Searching among crystals that contain barium for a chosen formation energy

Our question is which of 12 crystals that contain barium has a formation energy of -0.4561 eV/atom, allowing a tolerance of 0.1000 eV/atom. We calculate the formation energy with r2SCAN in VASP, one candidate after another. Earlier calculations have already provided the volume per atom for every candidate, as shown in the table below.

```
candidate          structure  volume per atom (Å³)
BaTa2Bi2O9            I4/mmm                  13.8
BaAsH                    R3m                  26.4
BaSrBi2O6                 Cm                  16.2
BaSrHf2O6               Cmmm                  14.1
BaNiS3              P6_3/mmc                  21.6
BaCaNb2O6             P4/mmm                  13.3
BaAg2O2                P-3m1                  17.5
Ba2Cu2CS               P-6m2                  20.7
CsBaH3      cubic perovskite                  27.9
BaCaZr2O6              I-42m                  14.0
BaSrTiO4                I4mm                  14.6
BaS                rock salt                  33.6
```

Earlier work on crystals that contain barium shows a trend that helps here, since a larger volume per atom tends to come with a higher formation energy. Following this trend, we can pick the next candidate more sensibly. To get started, we calculate BaCaZr2O6 and obtain -3.5988 eV/atom. To bring the value up toward the target, we pick a crystal with a larger volume per atom, namely CsBaH3 with 27.9 Å³. It yields -0.4017 eV/atom. This crystal therefore meets the target of -0.4561 eV/atom within the tolerance, and the search stops after two runs.